The aim is to find, among 15 films with (101) faces, one with a surface energy of 0.5 J/m², within 0.1 J/m². Candidates are calculated one by one with SevenNet-l3i5 in SevenNet.

Previously calculated mean nearest-neighbour distance for each candidate:

```
candidate         crystal structure    film  mean nearest-neighbour distance (Å)
Al2Cu(101)                   I4/mcm  11.3 Å                                2.506
Co2B(101)                    I4/mcm   6.4 Å                                2.066
SrFe2As2(101)                I4/mmm  11.1 Å                                2.477
Nd2SbO2(101)                 I4/mmm   3.8 Å                                2.432
BaFe2P2(101)                 I4/mmm   3.6 Å                                2.339
W2B(101)                     I4/mcm   9.1 Å                                2.326
NiRuSi4(101)                 P4/mmm   9.6 Å                                2.342
Zr4CuHg(101)                 P4/mmm   6.2 Å                                2.821
Cr3B2(101)                   P4/mbm   6.3 Å                                1.970
Ca3Cu2Cl2O4(101)             I4/mmm  11.4 Å                                2.232
LaRu2Si2(101)                I4/mmm   7.8 Å                                2.503
Sc2Co(101)                   I4/mcm  10.5 Å                                2.543
NaMgSb(101)                  P4/nmm  11.8 Å                                2.976
KFe2As2(101)                 I4/mmm   7.2 Å                                2.526
RhPb2(101)                   I4/mcm   8.9 Å                                2.780
```

In earlier results for films with (101) faces, the surface energy is mostly lower when the mean nearest-neighbour distance is larger. This is used to choose the next candidate.

Starting with KFe2As2(101) gives a surface energy of 0.8 J/m². Too high. The next choice is Sc2Co(101), whose mean nearest-neighbour distance is larger at 2.543 Å. It yields 0.8 J/m². The value is above the target, so RhPb2(101) comes next. Its mean nearest-neighbour distance, 2.780 Å, is larger, and its result is 0.5 J/m². This is the crystal that was looked for, after three runs.